Among 12 crystals that contain zinc, we look for a formation energy of −2.091 eV/atom, within 0.070 eV/atom. The formation energy of each candidate is calculated in turn, with PBE+D3(BJ) in SIESTA 5.4.2. The table below lists the volume per atom of each candidate, taken from earlier calculations.

```
candidate     structure  volume per atom (Å³)
MgZnO2             R-3m                  9.67
ZnHgSeS            P3m1                 24.88
Zn7Se6S            Imm2                 22.69
Zn10TeSe8S           Cm                 22.79
CaZn3O4           P-43m                 13.21
Mg2ZnHgTe3Se         Pm                 30.29
Mg3Zn2O5           Immm                  9.59
ZnBi2Se4           R-3m                 25.72
ZnIn2Se4          I-42m                 27.13
Zn3AlGaN4            Cc                 14.20
ZnO            wurtzite                 12.16
ZnO            P4_2/mnm                 12.71
```

Earlier results for crystals that contain zinc show that those with a larger volume per atom mostly have a higher formation energy. We use this to guide the choice.

The first candidate is Zn7Se6S, and its formation energy comes out as −0.620 eV/atom. To bring the result down, we pick a crystal with a smaller volume per atom, namely Mg3Zn2O5 at 9.59 Å³. The calculation gives −2.437 eV/atom. A linear estimate from the last two results points to a volume per atom near 12.08 Å³. The closest remaining candidate is ZnO (wurtzite) (12.16 Å³), which gives −1.466 eV/atom. Drawing a straight line through the two latest results, we expect the target at a volume per atom of about 10.51 Å³. We take MgZnO2 (R-3m), at 9.67 Å³, and obtain −2.202 eV/atom. After four runs, the search ends without a match. The results so far, together with the rule that guided the search, place the wanted crystal at a volume per atom between 9.67 Å³ and 12.16 Å³, but none of the untried candidates falls in that range. The closest result was that of MgZnO2 (R-3m), at −2.202 eV/atom.